In this section I look for the pressure that brings the lattice parameter c of AuSn8Sb (C222) to 6.663 Å, within 0.009 Å, with calculations done in the unnamed plane-wave code at the r2SCAN level. Only the settings 0, 2, 4 and 8 GPa were available for the runs.

The first run, at 0 GPa, gives 6.748 Å. Physics gives a clear hint here: pressure usually shortens the lattice parameters. With the value too high, the next setting to try was 2 GPa, and it produced 6.704 Å.

From a linear estimate based on the last two runs, the target should be reached at about 3.9 GPa. Running at the nearest available setting, 4 GPa, gives 6.657 Å. As this falls within the allowed deviation from 6.663 Å, the search stopped here, having taken three runs in total.